We want the share of As replaced by Sb at which In3As2P (Pmm2) has a lattice parameter b of 13.3996 Å, to within 0.0300 Å. The runs use SevenNet-l3i5 in SevenNet 0.13.0. The available settings are 0, 25, 50, 75 and 100 %. There are no runs at any other setting.

The first calculation, at 25 %, yields 13.1399 Å.

Too low, and one run alone gives no direction. At 0 % the result is 12.9728 Å.

A straight line through the last two runs reaches the target at about 64 %. The nearest available setting is 75 %, which gives 13.3919 Å.

Inside the tolerance. The search finishes after three runs.

For reference, the runs just described, in the order they were carried out:

| share replaced (%) | b (Å) |
|---|---|
| 25 | 13.1399 |
| 0 | 12.9728 |
| 75 | 13.3919 |